Calculations with PBEsol in the unnamed plane-wave code, done one candidate at a time, were used to find which of 10 crystals that contain tantalum has a phonon-limited resistivity at 300 K of 22 μΩ cm, within 1 μΩ cm. Known Drude plasma energies from earlier calculations, per candidate:

| candidate | Drude plasma energy (eV) |
|---|---|
| Ta2RuW (P4/mmm) | 4.3 |
| ZrTa2NbSi2 (Fmm2) | 4.0 |
| Hf2TaC2N (P-3m1) | 5.9 |
| TaW2Mo3 (P4/mmm) | 7.3 |
| TaW (Cmmm) | 7.9 |
| TaSi2 (Cmcm) | 4.7 |
| TaWMoAs3 (R3) | 4.5 |
| TiTaSiC3 (Imm2) | 5.3 |
| TaAlIr2 (P4/mmm) | 6.8 |
| TiTaGe2 (R-3m) | 4.2 |

Previous results for crystals that contain tantalum say that a higher Drude plasma energy mostly means a lower phonon-limited resistivity at 300 K, at least within this group. The search relies on that.

TaSi2 first: 38 μΩ cm. Above target, so the next candidate has a higher Drude plasma energy: TaAlIr2 at 6.8 eV. It gives 8 μΩ cm. From a straight-line estimate the target should lie at a Drude plasma energy of about 5.8 eV. Next is Hf2TaC2N (5.9 eV), giving 17 μΩ cm. Linear estimate from the last two points: Drude plasma energy about 5.4 eV. Nearest candidate left: TiTaSiC3 at 5.3 eV. Result: 24 μΩ cm. Nothing found. Going by the data collected and the rule the search follows, the window for Drude plasma energy is 5.3 eV to 5.9 eV, and no remaining candidate sits inside it. The nearest value came from TiTaSiC3: 24 μΩ cm.